Candidate search for a specified change in volume per atom among gold-doped crystals

Calculations with PBEsol in VASP 6.6.1 were run on one candidate at a time to find which of 9 gold-doped crystals had a change in volume per atom of 1.231 %, within 0.100 %. The following values of distance to the site's neighbours, one per candidate, came from earlier calculations.

```
candidate  crystal structure                      defect  mean distance to neighbours (Å)
MnGeO3                   R-3  Au-doped, cell of 40 atoms                             2.44
CoCuBC                  Amm2  Au-doped, cell of 32 atoms                             2.49
Li                      R-3m  Au-doped, cell of 48 atoms                             2.85
Al2CuO4               spinel  Au-doped, cell of 28 atoms                             2.10
InCu2Ag3               P-6m2  Au-doped, cell of 24 atoms                             2.88
MgZnGe2O6                 R3  Au-doped, cell of 40 atoms                             2.15
NiCu6Pt               P4/mmm  Au-doped, cell of 32 atoms                             2.61
Zr2Cu                 I4/mmm  Au-doped, cell of 27 atoms                             2.98
ZnN2O6                  Pa-3  Au-doped, cell of 36 atoms                             2.34
```

Candidates were picked using a trend seen in earlier results for gold-doped crystals, where those with a larger distance to the site's neighbours mostly showed a smaller change in volume per atom.

The first calculation, for Au-doped CoCuBC, gave 6.006 %. The result was above the target, so the next candidate had a larger distance to the site's neighbours. This was Au-doped Zr2Cu (2.98 Å), which gave 1.250 %. This crystal met the tolerance, and the search ended with it. In total, two runs were made.